Goal: find the strain along [001] under uniaxial stress that brings the band gap of SnO2 (rutile) to 0.848 eV within 0.007 eV, using PBEsol calculations in Quantum ESPRESSO. For this check, calculations are possible at -1, -0.5, 0, +0.5 and +1 % only, and I cannot add intermediate settings.

A first calculation at 0 % yields 0.917 eV. Too high. A single run gives no direction, so I added a run at +0.5 % and got 0.882 eV.

A straight line through the last two runs reaches the target at about +0.99 %. The nearest available setting is +1 %, which gives 0.848 eV. This is close enough to the target of 0.848 eV, and the search ends after three runs.